Target for Mg5Zn3S8 (R3m): a mean nearest-neighbour distance of 2.56 Å, within 0.01 Å. I change the pressure and calculate each setting with MACE-MPA-0 in MACE. Runs are possible at 0, 2.5, 5 and 10 GPa and at no other setting.

The first run, at 0 GPa, gives 2.58 Å. Result is too high. From physics, pressure usually brings the atoms closer together. Next I ran 5 GPa, and it gave 2.53 Å. By a straight line through the last two results, the target lies at about 2.0 GPa. I ran the nearest setting, 2.5 GPa, and got 2.56 Å. Good enough: the result is within tolerance, and I made three runs in total.